The task is to find, among 9 crystals of space group R-3m that contain nitrogen, a crystal whose density is 2.244 g/cm³ to within 0.400 g/cm³. Each candidate is calculated separately using the unnamed code with PBE. The following table lists the known mean atomic mass for each candidate.

```
candidate,mean atomic mass (u)
CrPdN2,46.6
Al3BN2,20.0
Hf3N4,84.5
Hf2TaN2,113.2
Al2BN3,17.8
Ta2SbN,124.4
TaNb2N3,68.1
ScAl2N3,23.5
W3N2,115.9
```

To choose the next candidate, I relied on earlier results for crystals of space group R-3m that contain nitrogen: in these, a higher mean atomic mass mostly comes with a higher density. The first candidate is CrPdN2, with a density of 7.470 g/cm³. Above target, so the next candidate is Al3BN2, with a lower mean atomic mass of 20.0 u. It gives 2.632 g/cm³. This crystal is the one that matches the target of 2.244 g/cm³, so the search is complete.